This memo records a search for the share of P replaced by Sb at which B2PN (P3m1) reaches a density of 4.913 g/cm³, give or take 0.100 g/cm³. All runs use r2SCAN+SOC in the unnamed code. Runs are available only at 0, 33.3, 66.7 and 100 %.

Starting point: 33.3 %, with a result of 4.129 g/cm³. The value is below the target. With only one point I cannot tell which way to move, so I ran a second calculation at 0 %, which gives 3.145 g/cm³. A straight line through the last two runs reaches the target at about 60 %. The nearest available setting is 66.7 %, which gives 4.866 g/cm³. That is within tolerance, so I stopped there.